Target: a band gap of 2.584 eV for CdI2 (P-3m1), within 0.006 eV. Setting to vary: number of layers. Each value is calculated with r2SCAN+rVV10 in VASP. Geometry: relaxed with PBE+D3(BJ) before the calculations shown here. The setting is limited to a fixed set. It can take 1, 2, 3 and 4 layers, and nothing in between.

First run: 3 layers. Result: 2.600 eV. Too high. With one point the direction is unclear. A second run at 4 layers gives 2.584 eV. This meets the target of 2.584 eV. The search took two runs.